Using PBE in VASP, we search for the pressure at which the volume per atom of RuO2 (rutile) equals 10.526 Å³ within 0.009 Å³. You can only run the calculation at the following settings: 0, 1.5, 3 and 4.5 GPa.

We start at 4.5 GPa and get 10.466 Å³.

We move to 1.5 GPa, since the value so far is too low and pressure lowers the volume per atom. This run gives 10.585 Å³.

A linear estimate based on the last two runs points to about 3.0 GPa. We take the nearest available setting, 3 GPa, which gives 10.525 Å³.

That meets the target of 10.526 Å³ within the tolerance, and the search ends.

To keep track, every run mentioned above is listed here in the order in which it was made.

| pressure (GPa) | volume per atom (Å³) |
|---|---|
| 4.5 | 10.466 |
| 1.5 | 10.585 |
| 3 | 10.525 |